The question addressed by these PBEsol calculations in VASP is at which pressure the mean nearest-neighbour distance of MnFeNi6 (P4/mmm) equals 2.4516 Å, within a tolerance of 0.0020 Å. Only the settings 0, 2.5, 5 and 10 GPa were available for the runs.

At 0 GPa, the first calculation gives a value of 2.4607 Å. At this point the result is too high. It is known that pressure usually brings the atoms closer together. This points the search toward 2.5 GPa, where the value is 2.4520 Å. This meets the target of 2.4516 Å within the tolerance, so the search stops after two runs.